# Finding the strain along [001] under uniaxial stress that gives Nb5Ga13 (Cmmm) the wanted mean nearest-neighbour distance

This section looks for the strain along [001] under uniaxial stress that brings the mean nearest-neighbour distance of Nb5Ga13 (Cmmm) to 2.6703 Å within 0.0010 Å. Each run is a PBE calculation in GPAW. The settings we are able to run are -3, -2, -1 and 0 %, and no others.

The first setting is 0 %, which gives 2.6847 Å. It helps to remember that stretching a crystal usually moves its atoms apart. Our value is too high, so −2 % is the next setting on the right side, and it gives 2.6723 Å. The direction was right but the step was too small. Going on to −3 %, we get 2.6667 Å. Between −3 % and −2 % there is no further setting to try, and neither of them lands within the tolerance of the target. Of the two, −2 % comes closest with 2.6723 Å. If we draw a straight line between the results, 2.6703 Å is reached at about −2.4 %.